This problem asks for the biaxial strain in the (001) plane that brings the band gap of AlHO2 (Pmn2_1) to 6.03 eV, within 0.06 eV. Each run is a PBEsol calculation in GPAW. Calculations can be carried out only at the following settings: -1.5, 0, +1.5 and +3 %.

The search begins at +3 %, where the result is 5.22 eV. The first run, at the extreme setting, gave a value that was too low, which leaves only one direction open. The run at 0 % comes next and yields 5.91 eV. The last step was in the right direction but not large enough, and the next run, at −1.5 %, gives 6.19 eV. Neither −1.5 % nor 0 % gives a result within the tolerance, although the target of 6.03 eV lies between them and they are neighbours among the available settings. The nearer one is 0 %, with 5.91 eV. By linear interpolation, the target would be reached at about −0.6 %.